### Point defects in crystals that contain zinc: search for a prescribed maximum gap near the Fermi level

This section describes a search among 12 point defects in crystals that contain zinc for one whose maximum gap near the Fermi level equals 0.4 eV, within 0.1 eV. Each candidate is calculated individually with r2SCAN in the unnamed plane-wave code. The distance to the site's neighbours of each candidate is known from earlier calculations and is listed below.

<table>
<tr><th>candidate</th><th>crystal structure</th><th>defect</th><th>mean distance to neighbours (Å)</th></tr>
<tr><td>Mg2ZnCdO4</td><td>Amm2</td><td>In-doped, cell of 32 atoms</td><td>2.077</td></tr>
<tr><td>ZnAg2SnS4</td><td>I-42m</td><td>Te-doped, cell of 32 atoms</td><td>2.737</td></tr>
<tr><td>ZnO</td><td>wurtzite</td><td>5.56% Te</td><td>2.336</td></tr>
<tr><td>ZnGeP2</td><td>I-42d</td><td>Si-doped, cell of 32 atoms</td><td>2.380</td></tr>
<tr><td>Zn7CdS8</td><td>P3m1</td><td>4.17% P</td><td>2.313</td></tr>
<tr><td>Mg2ZnSe2S</td><td>Cmc2_1</td><td>Cd-doped, cell of 48 atoms</td><td>2.579</td></tr>
<tr><td>Cu2ZnSnS4</td><td>I-42m</td><td>Se-doped, cell of 32 atoms</td><td>2.679</td></tr>
<tr><td>ZnCu2SiSe4</td><td>Pmn2_1</td><td>Cd-doped, cell of 32 atoms</td><td>2.641</td></tr>
<tr><td>MgZn4Te2Se3</td><td>Cm</td><td>6.67% As</td><td>2.400</td></tr>
<tr><td>TiZnO3</td><td>R-3</td><td>Ga-doped, cell of 40 atoms</td><td>2.024</td></tr>
<tr><td>ZnTe</td><td>zinc blende</td><td>Ru-doped, cell of 32 atoms</td><td>2.617</td></tr>
<tr><td>Zn2PN3</td><td>Cmc2_1</td><td>Sb-doped, cell of 36 atoms</td><td>2.311</td></tr>
</table>

For point defects in crystals that contain zinc, previous results indicate that the maximum gap near the Fermi level is mostly smaller where the distance to the site's neighbours is larger. The next candidate is chosen on this basis.

The search begins with Ru-doped ZnTe. Its maximum gap near the Fermi level is calculated to be 0.7 eV. The target has been exceeded, which calls for a larger distance to the site's neighbours. The next candidate is Se-doped Cu2ZnSnS4, with 2.679 Å, and the result is 0.4 eV. This is the crystal that was sought, and the search concludes here.